### Defect formation energy across gallium vacancies in crystals that contain arsenic: looking for a match

Target: a defect formation energy of 3.045 eV, within 0.090 eV, among 10 gallium vacancies in crystals that contain arsenic. Calculations are PBE in VASP, one candidate per run.

Here is the maximum shift of a host atom of each candidate, as known from earlier work:

<table>
<tr><th>candidate</th><th>crystal structure</th><th>defect</th><th>max. shift of a host atom (Å)</th></tr>
<tr><td>Al3GaAsP3</td><td>Pmm2</td><td>Ga vacancy, cell of 31 atoms</td><td>0.051</td></tr>
<tr><td>AlGa3AsP3</td><td>R3m</td><td>Ga vacancy (site 3 of 3), cell of 31 atoms</td><td>0.103</td></tr>
<tr><td>GaInAs2</td><td>P3m1</td><td>Ga vacancy, cell of 35 atoms</td><td>0.586</td></tr>
<tr><td>GaIn2As2P</td><td>Cm</td><td>Ga vacancy (next to 4 As), cell of 23 atoms</td><td>0.429</td></tr>
<tr><td>GaAs</td><td>zinc blende</td><td>Ga vacancy, cell of 31 atoms</td><td>0.207</td></tr>
<tr><td>AlGa2As2P</td><td>I-4m2</td><td>Ga vacancy, cell of 29 atoms</td><td>0.255</td></tr>
<tr><td>Al2Ga3AsP4</td><td>Imm2</td><td>Ga vacancy (next to 2 As and 2 P), cell of 29 atoms</td><td>0.263</td></tr>
<tr><td>Al2Ga2AsN3</td><td>P3m1</td><td>Ga vacancy (next to 1 N), cell of 31 atoms</td><td>0.360</td></tr>
<tr><td>Ga4In2As3N3</td><td>P3m1</td><td>Ga vacancy (site 4 of 4), cell of 35 atoms</td><td>0.759</td></tr>
<tr><td>GaInAsP</td><td>R3m</td><td>Ga vacancy, cell of 27 atoms</td><td>0.282</td></tr>
</table>

For gallium vacancies in crystals that contain arsenic, earlier results suggest that when the maximum shift of a host atom is larger, the defect formation energy is mostly lower. That guides my next pick. First run: the Ga vacancy in GaInAsP, with a defect formation energy of 3.641 eV. Above target. Next candidate: the Ga vacancy in GaIn2As2P, maximum shift of a host atom 0.429 Å, which is larger. It gives 3.164 eV. Too high. I moved to the Ga vacancy in GaInAs2, whose maximum shift of a host atom is larger (0.586 Å), and got 3.012 eV. Close enough to 3.045 eV. This is the one.